Setting the band gap of GaAlN2 (P4/mmm) by adjusting the strain along [110] under uniaxial stress

Which strain along [110] under uniaxial stress brings the band gap of GaAlN2 (P4/mmm) to 3.100 eV, give or take 0.002 eV? The calculations below, done with PBE0@PBE in GPAW 26.7.0, settle it. For the structures themselves, a prior relaxation with PBEsol was used. As for the grid, it covers -1.5, -0.75, 0, +0.75 and +1.5 % and nothing in between, since no other settings could be run.

The first run, at +0.75 %, gives 3.057 eV. To see which way to go from a value that is too low, a second run at +1.5 % is needed. It gives 3.026 eV. The last two results, joined by a straight line, hit the target at roughly -0.29 %. So next is 0 %, giving 3.085 eV. Since the change was in the right direction but too small, -0.75 % comes next, with 3.101 eV. Done: -0.75 % gives 3.101 eV, close enough to 3.100 eV, after four runs. Between the runs, an interpolation puts exactly 3.100 eV at roughly -0.703 %.